For AlN (wurtzite), which biaxial strain in the (10-10) plane gives a volume per atom of 10.310 Å³, within 0.020 Å³? I find out by running PBEsol calculations in SIESTA. For this exercise, runs are possible at -2.4, -1.6, -0.8 and 0 % only.

My first run, at 0 %, gives 10.533 Å³.

The value so far is too high. Since stretching a crystal usually gives it more volume, I know which side to search on, and I try -0.8 % next. It gives 10.420 Å³.

The linear estimate from the last two runs is about -1.58 %. I use -1.6 %, the nearest available setting, which gives 10.307 Å³.

This meets the target of 10.310 Å³ within the tolerance, and the search stops.